# Finding the wanted Young's modulus among crystals that contain arsenic

Goal: among 8 crystals that contain arsenic, one with a Young's modulus of 37 GPa, within 2 GPa. The Young's modulus is calculated per candidate with MACE-MPA-0 in MACE 0.3.16.

Known values of the mean nearest-neighbour distance from earlier calculations are given for all candidates in the table below.

| candidate | mean nearest-neighbour distance (Å) |
|---|---|
| Al6Ga2As7P (Cm) | 2.453 |
| MnAsPO6 (P312) | 1.805 |
| Rb2Ca2SbAs (P4mm) | 3.231 |
| Al5Sb2As2P (Cm) | 2.478 |
| Ag3AsO3 (R3c) | 2.012 |
| Ba2ZnBiAs (Ima2) | 2.985 |
| In4CdAs4Te (R3m) | 2.698 |
| Al5B2As5P2 (R3m) | 2.296 |

For crystals that contain arsenic, earlier results link a larger mean nearest-neighbour distance to a lower Young's modulus in most cases. The choice of candidates follows this rule.

The first candidate is Rb2Ca2SbAs. Its Young's modulus comes out as 28 GPa.

We need a higher value and therefore a smaller mean nearest-neighbour distance. The next candidate, Ba2ZnBiAs (2.985 Å), yields 38 GPa.

The result matches the target of 37 GPa, so this is the crystal sought. The search ends after two runs.